# Locating a crystal with a given density among crystals of space group R3 that contain germanium

For 10 crystals of space group R3 that contain germanium, a density of 8.849 g/cm³ is sought, within 0.400 g/cm³. One candidate at a time is calculated, using MACE-MPA-0 in MACE.

Known values of mean atomic mass are given for all candidates in the following table.

| candidate | mean atomic mass (u) |
|---|---|
| Mg2TiGeSe6 | 64.29 |
| Sc2GeSnO6 | 37.72 |
| Zn4Si3GeO12 | 30.52 |
| MgCdGe2O6 | 37.80 |
| Co3MoGe4 | 70.41 |
| MgGeSn2O6 | 43.03 |
| Os4GeSn3 | 148.71 |
| Ni4SiGe3 | 60.09 |
| InCuGeSnO6 | 46.57 |
| Ir8Si7Ge | 112.94 |

It has been found for crystals of space group R3 that contain germanium that, where the mean atomic mass is higher, the density is mostly higher as well. This guides the search.

1. The search begins with Ir8Si7Ge. It gives 14.023 g/cm³.
2. The result is too high. A lower mean atomic mass is therefore sought. Ni4SiGe3 is chosen (60.09 u), and it gives 7.954 g/cm³.
3. The target is placed at a mean atomic mass of about 67.88 u by a straight line. The nearest candidate left is Co3MoGe4, with 70.41 u. It gives 8.765 g/cm³.

This crystal meets the requirement. The search is finished after three runs.